### Pressure and the lattice parameter c of BaSrZr2O6 (P4/mmm)

The pressure is sought at which the lattice parameter c of BaSrZr2O6 (P4/mmm) comes to 4.126 Å, to within 0.002 Å. Runs use PBEsol with SIESTA 5.4.2. The entries for this crystal cover 0, 1.5, 3, 4.5 and 6 GPa and no other settings.

First run: 6 GPa, giving 4.115 Å.
The value so far is too low. Since pressure usually shortens the lattice parameters, the next run uses 4.5 GPa, which gives 4.125 Å.
This satisfies the tolerance. No more settings are tried.